## A search over biaxial strain in the (010) plane for the wanted volume per atom of ZrSi5N8 (Pm)

Here is the question. At which biaxial strain in the (010) plane does the volume per atom of ZrSi5N8 (Pm) reach 11.38 Å³, within 0.05 Å³? We answer it with PET-OMAD-S calculations in UPET. There are runs at -1.5, 0, +1.5 and +3 %. Those are the only settings we can use.

First try: 0 %. That gives 11.49 Å³. The value came out too high. What we know is that stretching a crystal usually gives it more volume. So -1.5 % is the sensible next step. It gives 11.24 Å³. The target 11.38 Å³ lies between the results for -1.5 % and 0 %. These two are neighbours among the settings. Neither result is within the tolerance. The closest is 0 %, with 11.49 Å³. A straight line between the two results reaches the target at about -0.7 %.